Among 11 crystals that contain silver, we look for one with a minimum direct gap of 2.6 eV, to within 0.1 eV. Each candidate is calculated in turn with LDA, using VASP. From earlier calculations we already know the formation energy of every candidate. They are collected here.

\begin{tabular}{lr}
\hline
candidate & formation energy (eV/atom) \\
\hline
Hf2AgIrSn2 (R3m) & -0.5450 \\
Ag2ICl (R-3m) & -0.4260 \\
Ag2GeS3 (Cc) & -0.2859 \\
Al2Ag2TeSe3 (C2) & -0.4951 \\
LiAgF2 (I4\_1/amd) & -1.9880 \\
NaAg2SbS4 (I-42m) & -0.3819 \\
LiTa2AgO6 (R3) & -2.6625 \\
Ag4WO4 (I4/mmm) & -0.8456 \\
AgBiO2 (C2/m) & -0.9700 \\
AlAgH2CO5 (Imma) & -1.8101 \\
Ag3AuS2 (R32) & -0.0401 \\
\hline
\end{tabular}

In earlier results for crystals that contain silver, the formation energy and the minimum direct gap mostly move in opposite directions: a higher formation energy tends to come with a smaller minimum direct gap. This informs which candidate we take. First we calculate AgBiO2 and obtain 1.8 eV. Since the value is too low, we pick a candidate with a lower formation energy. That is AlAgH2CO5, at -1.8101 eV/atom, which yields 2.6 eV. That matches the target of 2.6 eV, so this crystal is the one sought.